Selecting among chromium-doped crystals by gap between filled and empty levels

Among 10 chromium-doped crystals, the search looks for one with a gap between filled and empty levels of 1.13 eV, within 0.06 eV. Each candidate is calculated separately with r2SCAN+rVV10 in the unnamed code. Values of the distance to the site's neighbours, known from earlier calculations, are available for every candidate:

\begin{tabular}{lrrr}
\hline
candidate & crystal structure & defect & mean distance to neighbours (Å) \\
\hline
WSe2 & P6\_3/mmc & Cr-doped, cell of 24 atoms & 2.4573 \\
BiFeO3 & R3c & Cr-doped, cell of 40 atoms & 2.0847 \\
PbSe & rock salt & Cr-doped, cell of 54 atoms & 2.7821 \\
MnGa2Se4 & I-4 & Cr-doped, cell of 35 atoms & 2.5057 \\
ZnSnP2 & I-42d & Cr-doped, cell of 32 atoms & 2.3151 \\
MgO & rock salt & Cr-doped, cell of 54 atoms & 2.1457 \\
MoS2 & P6\_3/mmc & Cr-doped, cell of 24 atoms & 2.3243 \\
InSe & R3m & Cr-doped, cell of 28 atoms & 2.8475 \\
WMo3Te7Se & P3m1 & Cr-doped, cell of 48 atoms & 2.6412 \\
SiC & P6\_3mc & Cr-doped, cell of 48 atoms & 1.9453 \\
\hline
\end{tabular}

In chromium-doped crystals, the gap between filled and empty levels is mostly smaller when the distance to the site's neighbours is larger, as earlier results show. The search uses this trend to pick candidates. First calculated is Cr-doped ZnSnP2. Its gap between filled and empty levels comes out as 0.45 eV. The result lies below the target. Next is Cr-doped SiC, whose distance to the site's neighbours of 1.9453 Å is smaller, and the calculation gives 1.39 eV. From the last two results, a linear estimate puts the target at about 2.0476 Å in distance to the site's neighbours. Among those left, Cr-doped BiFeO3 is nearest at 2.0847 Å, and its result is 1.71 eV. For Cr-doped BiFeO3, the result moved the wrong way. The distance to the site's neighbours is therefore not the only factor, and the search continues. With the value too high, Cr-doped MgO follows, with a larger distance to the site's neighbours of 2.1457 Å. It yields 1.13 eV. That is within the tolerance, which ends the search with this crystal.